### Picking from crystals that contain nitrogen a crystal with the right effective hole mass

Among 13 crystals that contain nitrogen, the aim was to find one whose effective hole mass is 0.9 mₑ, give or take 0.1 mₑ. Each candidate was calculated in turn with optB88-vdW, using CP2K 2026.2. For each candidate, the minimum direct gap is known from earlier work, and I've listed it below.

```
candidate   structure  minimum direct gap (eV)
YScAlN3          Imm2                     1.21
Ti2BrN2Cl        Pmm2                     0.65
ZrNCl            R-3m                     2.15
YScAl2N4         P2/m                     0.80
HfGeN2           R-3m                     1.41
AlGa4N5           R3m                     1.79
GaAlN2           P3m1                     2.66
Mg3ZnSi4N8         P1                     4.12
Sc2AlInN4        P3m1                     1.91
CuBiNF           P3m1                     0.68
MgCN2            R-3m                     4.62
B2PN            P-6m2                     0.62
AlB3P2N2         Pmm2                     1.50
```

I chose candidates with one trend in mind: in earlier results for crystals that contain nitrogen, those with a larger minimum direct gap tend to have a larger effective hole mass.

The search began with YScAlN3, giving 0.4 mₑ. Being below the target, this pointed towards a larger minimum direct gap, so I took ZrNCl next, with a minimum direct gap of 2.15 eV, and got 0.9 mₑ. So this is the crystal in question, and the search ended after two runs.